## Search among crystals of four elements for a target Young's modulus

The task is to pick out, from 10 crystals of four elements, a crystal whose Young's modulus is 82.54 GPa within 7.00 GPa. Candidates are run one after another with PBE in GPAW 26.7.0.

Previously calculated volume per atom per candidate:

```
candidate	structure	volume per atom (Å³)
BaCaHf2O6	Pmm2	14.62
Bi4PClO4	C2/m	19.47
K2Na2PBr	P4mm	31.68
Cs2ScInF6	Fm-3m	21.18
BaCaZr2O6	Pmm2	14.75
TiTl2AgF6	Fm-3m	18.58
Ba2ZrPbO6	P4/mmm	15.61
RbKMn2F6	Fm-3m	15.77
NaAgBrCl	R3m	24.40
MgZnSeS	R3m	23.33
```

For crystals of four elements, a larger volume per atom has mostly gone with a lower Young's modulus in earlier results. This guides the choice here.

1. Began with BaCaZr2O6 and got 160.12 GPa.
2. That is above the target. Moved to a larger volume per atom with Bi4PClO4, at 19.47 Å³. Result: 78.81 GPa.

This meets the target. Crystal Bi4PClO4, result 78.81 GPa, total two runs.